At what biaxial strain in the (010) plane does Na2SiO3 (Cmc2_1) reach a minimum direct gap of 6.036 eV, to within 0.008 eV? I run HSE06@PBE calculations in GPAW to answer that. Before these calculations, PBEsol serves to relax the crystal structures. The available runs cover -1, 0, +1 and +2 %, with nothing in between.

At +2 %, the first run comes out at 5.871 eV. A value below the target came from the very first run, which used an extreme setting. Only the settings on the opposite side are left, and +1 % is tried next, giving 5.931 eV. From the last two runs, a linear estimate gives about -0.8 %. The nearest available setting is -1 %, and there I get 6.040 eV. It falls within the tolerance, which ends the search after three runs.

You can find every run from above in this table, kept in the order in which I made them.

| strain (%) | minimum direct gap (eV) |
|---|---|
| 2 | 5.871 |
| 1 | 5.931 |
| -1 | 6.040 |